In this section I look for the pressure that brings the c-axis phonon-limited resistivity at 300 K of TiAl (P4/mmm) to 22.69 μΩ cm, within 0.30 μΩ cm, with calculations done in the unnamed code at the r2SCAN level. Only the settings 0, 5, 10, 15 and 20 GPa were available for the runs.

The search begins at 0 GPa, where the result is 26.51 μΩ cm. Run one used an end setting and came out too high. That leaves settings on one side only. Next is 10 GPa, which gives 22.72 μΩ cm. Since this result lies within the tolerance, the search was complete after two runs.